The biaxial strain in the (110) plane at which the mean nearest-neighbour distance of MgZnCu6 (P4/mmm) attains 2.5442 Å, to within 0.0010 Å, is to be determined. For this purpose, calculations are carried out with r2SCAN using VASP 6.6.1. The settings open to calculation are restricted to -1.6, -0.8, 0, +0.8 and +1.6 %.

The first run, at 0 %, gives 2.5695 Å. Because the current result is too high and stretching a crystal usually moves its atoms apart, the search proceeds to -1.6 %. The value found there is 2.5448 Å. With 2.5448 Å at -1.6 %, the target is met, and no further runs are needed.